**Pressure required for a target mean nearest-neighbour distance in NbCoO4 (Cmmm)**

This memo describes a search for the pressure at which NbCoO4 (Cmmm) has a mean nearest-neighbour distance of 1.9118 Å, within 0.0020 Å. Each run is a calculation with WC in Quantum ESPRESSO 7.5. The available settings are limited to 0, 5, 10 and 15 GPa, and no runs are possible between or beyond them.

At 10 GPa, the first calculation gives 1.8810 Å.

The value so far is too low. Since pressure usually brings the atoms closer together, the next run moves to 5 GPa, which gives 1.8949 Å.

From the last two runs, a linear estimate places the target near -1.1 GPa. The run at 0 GPa, the nearest available setting, gives 1.9109 Å.

This is within the tolerance, so the search ends here after three runs.